Target: a band gap of 1.185 eV for GeC (zinc blende), with a tolerance of 0.030 eV. The setting to vary is the biaxial strain in the (001) plane, and the calculations use PBEsol in VASP 6.6.1. We can only run the calculations at 0, +1, +2 and +3 %.

At 0 %, the first result is 1.526 eV. The value from the first run, made at the extreme setting, is too high. With only one direction left, we take +2 % next. The result is 1.172 eV. That is within the tolerance, and the search ends after two runs.